# Finding the share of S replaced by Se that gives BaS (rock salt) its wanted volume per atom

This search asks at which share of S replaced by Se BaS (rock salt) reaches a volume per atom of 37.43 Å³, within 0.20 Å³. SIESTA with PBE supplies the values. The available runs use 0, 25, 50, 75 and 100 %, and nothing lies in between.

A first run at 25 % returns 34.54 Å³. The value is too low, but one run cannot tell us the direction. So we try 75 % and obtain 36.39 Å³. The last step goes the right way but not far enough, so we move on to 100 %. It gives 37.29 Å³. That is close enough to the target of 37.43 Å³, and the search ends here.